**Picking out one of the crystals of space group Fm-3m by its effective electron mass**

Target: an effective electron mass of 0.89 mₑ, within 0.02 mₑ, among 13 crystals of space group Fm-3m. Each candidate is calculated separately with r2SCAN in the unnamed code. For each candidate, the band gap from earlier calculations is as follows.

```
candidate  band gap (eV)
Zn6SnO8             1.74
KLiTa2O6            2.73
K2TaAsO6            2.66
K2TaBiO6            1.14
Sr2ZrPbO6           3.24
Sr2HfGeO6           5.38
K3MoI6              2.07
K2TaSbO6            3.36
Cs2LiYCl6           5.46
Ba2TiPbO6           1.95
Sr6TiO8             3.73
Cs2PtI6             0.75
Cs2YAgF6            3.89
```

For crystals of space group Fm-3m, previous results show the effective electron mass is mostly larger where the band gap is larger. We use this to pick the next candidate.

The first run is for Cs2PtI6: 0.41 mₑ.

The result is below the target, so the next candidate should have a larger band gap. KLiTa2O6 has 2.73 eV and comes out at 0.42 mₑ.

Too low. Going to a larger band gap, I picked Sr2HfGeO6 (5.38 eV), which gives 0.89 mₑ.

That matches the target of 0.89 mₑ, and the search is done after three runs.